We want the pressure at which TaGaAs2Br2 (Pm) has a volume per atom of 22.8 Å³. A deviation of up to 0.1 Å³ is acceptable. The calculations use PET-MAD-S 1.6+D3(BJ) in UPET 0.3.1. Runs are available only at 0, 0.5, 1 and 1.5 GPa.

At 0 GPa, the first run yields 23.4 Å³. So far the value is too high. We know that pressure lowers the volume per atom. The search therefore moves to 0.5 GPa. The result is 23.1 Å³. Draw a straight line through the last two results. It meets the target near 1.00 GPa. We run the nearest setting, 1 GPa, and get 22.8 Å³. This falls within the tolerance. No further runs are needed.